**Search over biaxial strain in the (001) plane for a target mean nearest-neighbour distance of VAg3O4 (C2/c)**

The aim is to find the biaxial strain in the (001) plane at which VAg3O4 (C2/c) has a mean nearest-neighbour distance of 1.904 Å to within 0.001 Å. Each run is an r2SCAN calculation in VASP. Runs are restricted to 0, +1, +2 and +3 %, with no intermediate settings possible.

The first run, at 0 %, gives 1.915 Å. Since the first run, at the extreme setting, came out too high, the search can only move in one direction. +2 % comes next and gives 1.908 Å. A straight line through the two latest results crosses the target at roughly +3.1 %. With +3 % as the nearest available setting, the run gives 1.904 Å. This meets the target: at +3 % the value is 1.904 Å, after three runs.